Mean nearest-neighbour distance of Si3C (P-4m2) as a function of shear strain between [100] and [001]

At what shear strain between [100] and [001] is the mean nearest-neighbour distance of Si3C (P-4m2) equal to 2.0903 Å, within 0.0007 Å? MEAM calculations in LAMMPS 22 Jul 2025 give the answer. Runs are possible only at the following settings: 0, +2.25, +4.5 and +6.75 %.

First run: +6.75 %, result 2.0810 Å. Starting at the extreme setting left a value that is too low. Every remaining setting lies on one side. The next run uses +4.5 % and gives 2.0855 Å.

By a straight line through the last two points, the target lies at about +2.1 %. +2.25 % is the nearest setting and gives 2.0904 Å. The result lies within the tolerance, so no further run is needed.

The table below lists all runs in the order they were made.

| strain (%) | mean nearest-neighbour distance (Å) |
|---|---|
| 6.75 | 2.0810 |
| 4.5 | 2.0855 |
| 2.25 | 2.0904 |